Among 12 crystals of space group P2_1/m, a crystal is sought whose effective electron mass equals 1.232 mₑ, within 0.040 mₑ. Each candidate is calculated in turn with PBE in CP2K 2026.2. Earlier calculations give the minimum direct gap of each candidate, as listed below.

```
candidate,minimum direct gap (eV)
Ga6Se7,0.7
HfGeO4,3.3
SiGe,0.7
LaLuO3,4.0
BSbO3,3.9
Hf2GeN4,1.5
Cu2BiSbS4,0.7
ZrSiO4,4.1
Ge2SnN4,1.0
GeSn2N4,0.3
HfTiS4,0.8
YGa2N3,1.1
```

Earlier results for crystals of space group P2_1/m show that those with a larger minimum direct gap mostly have a larger effective electron mass, and this guides the choice.

As a starting point, HfGeO4 is calculated, giving an effective electron mass of 0.481 mₑ. The value is below the target. Moving to a larger minimum direct gap, the search turns to LaLuO3 (4.0 eV), which gives 1.230 mₑ. That crystal meets the target of 1.232 mₑ, and the search stops here.